We look for a maximum zone-centre phonon frequency without LO shift of 3132 cm⁻¹, within 100 cm⁻¹, among 12 crystals that contain sulfur. The maximum zone-centre phonon frequency without LO shift is calculated with rVV10 in the unnamed plane-wave code, one candidate at a time.

Earlier calculations give the volume per atom of each candidate. Here they are.

\begin{tabular}{lrr}
\hline
candidate & structure & volume per atom (Å³) \\
\hline
NbMo2SnS8 & P-6m2 & 20.017 \\
ReWTeS3 & P2\_1/m & 20.573 \\
WMoS6 & Amm2 & 22.940 \\
H15C14SO & P-1 & 9.195 \\
H2C9S2I2N2 & P-1 & 15.732 \\
CdHgS2 & P-6m2 & 28.942 \\
PbS & rock salt & 27.408 \\
ZrSeS & P2/m & 24.629 \\
Pt2TeSeS2 & P3m1 & 21.814 \\
PtSnS4 & P2/m & 21.302 \\
TiMo3S8 & P-6m2 & 18.780 \\
V2TeSe2S & P3m1 & 21.605 \\
\hline
\end{tabular}

To choose, we use what earlier results show for crystals that contain sulfur. Those with a larger volume per atom mostly have a lower maximum zone-centre phonon frequency without LO shift.

We begin with TiMo3S8 and get 436 cm⁻¹. We are below the target. So we look for a smaller volume per atom. H15C14SO, at 9.195 Å³, gives 3110 cm⁻¹. That is close enough to 3132 cm⁻¹. This crystal is the one we wanted.